Which biaxial strain in the (10-10) plane gives AlInSbP (P3m1) the mean nearest-neighbour distance we want?

I want the mean nearest-neighbour distance of AlInSbP (P3m1) to come to 2.5261 Å, within 0.0020 Å, and I search for the biaxial strain in the (10-10) plane that achieves this with r2SCAN calculations in the unnamed plane-wave code. You can choose among -2.4, -1.6, -0.8 and 0 %, since these are the settings at which runs can be done.

Starting at 0 %, I obtain 2.5634 Å. The value so far is too high. Since stretching a crystal usually moves its atoms apart, I know which side to search on, and I try -1.6 % next. It gives 2.5376 Å. Drawing a straight line through the last two results, I expect the target near -2.31 %. I run the closest available setting, -2.4 %, and get 2.5255 Å. The result lies within the tolerance, so I am done after three runs.